## Locating a crystal of required effective electron mass among crystals of two elements

Which of 10 crystals of two elements has an effective electron mass of 0.399 mₑ, within 0.006 mₑ? The effective electron mass is calculated with SCAN in VASP, one candidate at a time.

The table below gives the band gap of every candidate, taken from earlier calculations.

```
candidate	structure	band gap (eV)
CaTe	rock salt	1.949
CaS	rock salt	2.811
CdSe	zinc blende	0.921
Si13Ge	R3	0.812
AlAs	zinc blende	1.749
CaSe	rock salt	2.522
SiGe	wurtzite	0.664
Si13C	R3	0.932
SiO2	P6_222	6.226
Si3P4	P-43m	0.652
```

Among crystals of two elements, earlier results show a common trend: the larger the band gap, the larger the effective electron mass, in most cases. This trend directs the search.

For CaTe, chosen first, the result is 0.363 mₑ. This is too low, so a crystal with a larger band gap is taken next: CaSe, with 2.522 eV. It gives 0.399 mₑ. This matches the target of 0.399 mₑ within the tolerance. The crystal sought has been found.